Selecting among crystals that contain arsenic by maximum atomic spin moment

The search covers 13 crystals that contain arsenic, looking for a maximum atomic spin moment of 2.162 μB with a tolerance of 0.090 μB. Each candidate is calculated separately with PBE in Quantum ESPRESSO.

Earlier calculations give the density of states near the Fermi level of each candidate, listed in the table below.

```
candidate	DOS within 0.2 eV of the Fermi level (states/eV per atom)
MnRuAs (P-62m)	0.4
Mn3Fe2RuAs3 (Amm2)	0.5
MnFeAs2O6 (Cm)	0.3
Cr2AsP (P-6m2)	0.6
MnAs (NiAs type)	0.7
BaCr2As2 (I4/mmm)	0.7
MnCuAs (P4/nmm)	0.3
TiFeAs (P-62m)	0.6
MgMnAs2 (R3m)	0.3
CrAsO4 (I-4)	0.7
Ca3TiAs2C (P-6m2)	1.1
LiNiAsO4 (I-4)	0.7
CrFeAs (P-62m)	1.0
```

Within crystals that contain arsenic, those with a higher density of states near the Fermi level have mostly shown a smaller maximum atomic spin moment in earlier results, and the selection follows this rule. First, LiNiAsO4 is calculated, giving a maximum atomic spin moment of 1.519 μB. This is too low, so a crystal with a lower density of states near the Fermi level is next: Mn3Fe2RuAs3, with 0.5 states/eV per atom. It gives 3.195 μB. Since the result exceeds the target, the next choice is Cr2AsP, whose density of states near the Fermi level of 0.6 states/eV per atom is higher. It yields 2.144 μB. With this result the crystal sought is found, and no further candidates are examined.